## Search over pressure for a target mean nearest-neighbour distance in Al2GaSbAs2 (I-4m2)

This search aimed to find the pressure that brings the mean nearest-neighbour distance of Al2GaSbAs2 (I-4m2) to 2.4759 Å, within 0.0030 Å. All runs used r2SCAN+D3(BJ) in GPAW. Runs were only possible at 0, 2, 4 and 6 GPa.

A first run was made at 0 GPa and gave 2.4968 Å. Because pressure usually brings the atoms closer together and the last result was too high, the next setting followed directly: 4 GPa. Its run gave 2.4537 Å. A linear estimate from the last two runs gave about 1.9 GPa. At 2 GPa, the nearest available setting, the result was 2.4740 Å. This was close enough to 2.4759 Å, which ended the search after three runs.